At which pressure does the minimum direct gap of GaAlAs2 (P3m1) come to 1.051 eV? The tolerance is 0.020 eV. To answer this, I ran PBEsol+D3(BJ) calculations in VASP 6.6.1. We were limited to runs at 0, 2, 4 and 8 GPa.

A first run is made at 0 GPa. It gives 0.836 eV. The first result, taken at the outermost setting, was under the target. The search can only move one way from there, so 4 GPa followed, giving 1.055 eV.

The result matches 1.051 eV within the tolerance. So the search stops after two runs. An interpolation between the runs gives about 3.93 GPa for exactly 1.051 eV.